Calculations with rVV10 in the unnamed plane-wave code, one candidate at a time, are used to find which of 16 crystals that contain aluminium has an effective hole mass of 3.1 mₑ, within 0.1 mₑ.

For each candidate, the band gap is available from earlier calculations, as listed here.

| candidate | structure | band gap (eV) |
|---|---|---|
| Al4Si4TeS3 | Pm | 1.270 |
| ZnAl2SiAs4 | I-42m | 1.035 |
| AlB3N4 | C2/m | 2.755 |
| Al2Bi2Te3S3 | Pm | 0.408 |
| RbKAl2H8 | Cmmm | 2.496 |
| AlBAs2 | Amm2 | 0.449 |
| Al3B4N7 | Cm | 2.760 |
| AlB2N3 | Fmm2 | 2.987 |
| Al2GaB3N6 | P-6m2 | 0.876 |
| AlB5P6 | P-62m | 0.469 |
| RbKAl2Cl8 | Cmmm | 3.494 |
| Al2TeSe | R3m | 0.830 |
| ZnAlGaSiAs4 | I-4 | 0.657 |
| AlBP2 | Amm2 | 0.751 |
| RbKAl2Br8 | Cmmm | 2.010 |
| AlB5As6 | P-62m | 0.417 |

We can be guided by a trend seen before in crystals that contain aluminium: those with a larger band gap mostly have a larger effective hole mass.

Starting with AlB5As6, we find an effective hole mass of 0.5 mₑ. Since the value is too low, we look for a larger band gap. RbKAl2Cl8, at 3.494 eV, gives 3.1 mₑ. That matches the target of 3.1 mₑ, and the search is complete.